The task was to find, by calculation with rev-vdW-DF2 in Quantum ESPRESSO 7.5, the number of layers at which BAs (P6_3/mmc) has an electron affinity of 4.966 eV within 0.040 eV. Keep in mind that we can run it at 1, 2, 3 and 4 layers, and at no other setting.

I started at 1 layer, which gave 4.243 eV. Next comes 3 layers, with a result of 4.972 eV. The reason for this choice is that the first run, at an end of the available settings, gave a value that was too low, which leaves only one side open. With 4.972 eV at 3 layers, the target is met. In all, this took two runs.